The target is a volume per atom of 8.038 Å³ for MgSiO3 (Cmcm), within 0.009 Å³, and the setting to be found is the strain along [010] under uniaxial stress. All runs use SCAN+rVV10 in VASP. Only the settings -1, 0, +1 and +2 % can be used for the calculations.

At +2 %, the first calculation gives 8.158 Å³. With the result too high, the choice of the next setting follows from the fact that stretching a crystal usually gives it more volume. Running +1 % gives 8.095 Å³.

From the last two runs, a linear estimate places the target near +0.1 %. The run at 0 %, the nearest available setting, gives 8.034 Å³. The value falls within the tolerance of the target, which completes the search in three runs.